Screening crystals that contain lead for a set volume per atom

The task: find, among 12 crystals that contain lead, a crystal whose volume per atom comes within 0.700 Å³ of 26.024 Å³. The unnamed code computes one candidate after the other with HISS.

Below, each candidate appears with its known mean atomic mass.

| candidate | mean atomic mass (u) |
|---|---|
| Pb2TeSe (Pmmm) | 155.2 |
| La4SnPb3O4 (I4mm) | 113.3 |
| BaSrPb2O6 (Imm2) | 73.5 |
| Pb2Se3S (Fmm2) | 113.9 |
| CdAg2PbTeS3 (Cm) | 94.9 |
| V6SnPb (Pm-3) | 78.9 |
| GePbP2 (I-42d) | 85.4 |
| Pb2TeS (Pmmm) | 143.5 |
| SiPb2O4 (I4/mmm) | 72.4 |
| Pb6Te3Se2S (Pmm2) | 151.3 |
| VPbO2 (R-3m) | 72.5 |
| La4Sn3PbO4 (I4mm) | 98.6 |

Earlier data on crystals that contain lead suggest that the mean atomic mass and the volume per atom rise together: a higher mean atomic mass mostly comes with a larger volume per atom. The choice of candidates follows this. First up is La4Sn3PbO4, yielding 23.474 Å³. Too low. We turn to La4SnPb3O4, whose mean atomic mass is higher at 113.3 u, and obtain 23.868 Å³. That is too low, so we pick a crystal with a higher mean atomic mass: Pb2Se3S, with 113.9 u. It gives 26.022 Å³. That matches the target of 26.024 Å³, and the search ends after three runs.